Which of 10 crystals that contain manganese has a volume per atom of 10.507 Å³, within 0.200 Å³? We calculate the volume per atom candidate by candidate with LDA in GPAW 26.7.0.

The candidates and their known mean atomic mass are:

| candidate | structure | mean atomic mass (u) |
|---|---|---|
| MnPt | CsCl type | 125.01 |
| MnFe3B2 | Fmm2 | 40.68 |
| TaMnAlIr | F-43m | 113.77 |
| MnAl3 | Cu3Au type | 33.97 |
| MnAlAu2 | Heusler | 118.97 |
| MnSi | CsCl type | 41.51 |
| Ti2MnAl2FePt2 | P-4m2 | 81.33 |
| MnCo2 | CdI2 type | 57.60 |
| MnFe2 | CdI2 type | 55.54 |
| Mn9Fe2Pt | P4/mmm | 66.77 |

Earlier results for crystals that contain manganese show that those with a higher mean atomic mass mostly have a larger volume per atom. This guides the choice of the next candidate. We start with MnCo2. The calculation gives 9.774 Å³. Since the result is too low, we go to a higher mean atomic mass: Mn9Fe2Pt, at 66.77 u, gives 10.406 Å³. This crystal matches the target of 10.507 Å³, and the search stops after two runs.